Lattice parameter b of BaZr2PbO6 (Amm2) as a function of pressure

The question is at which pressure the lattice parameter b of BaZr2PbO6 (Amm2) reaches 5.7852 Å, within 0.0060 Å. I answered it with r2SCAN calculations in GPAW 26.7.0. The settings available to me are 0, 3, 6, 9 and 12 GPa, and nothing in between.

I started at 0 GPa. That gives 5.9062 Å. The current value is too high. The relevant fact here is that pressure usually shortens the lattice parameters. Following it, the next setting is 6 GPa. That run gives 5.8415 Å. The linear estimate from the last two runs is about 11.2 GPa. I used 12 GPa, the closest setting, and got 5.7872 Å. That result meets the target within the tolerance. No further runs are needed.